Calculations with rev-vdW-DF2, performed in VASP, were used to establish at which biaxial strain in the (0001) plane the volume per atom of Cd2PI (P3m1) came to 31.772 Å³ within a tolerance of 0.070 Å³. Only the settings -2.4, -1.6, -0.8 and 0 % were accessible to the calculations.

The initial setting was -1.6 %, for which 31.157 Å³ was obtained.

The current value was too low, and because stretching a crystal usually gives it more volume, the search turned to the side this implied. At -0.8 % the result was 31.531 Å³.

From a linear estimate based on the last two runs, the target was expected at about -0.28 %. The next run, at 0 %, gave 31.905 Å³.

No available setting met the tolerance. The target, 31.772 Å³, fell between the results at -0.8 % and 0 %, and of these 0 % came nearest, giving 31.905 Å³. Linear interpolation between them suggested a setting of about -0.28 %.

The following table records every run in the sequence in which it was carried out.

| strain (%) | volume per atom (Å³) |
|---|---|
| -1.6 | 31.157 |
| -0.8 | 31.531 |
| 0 | 31.905 |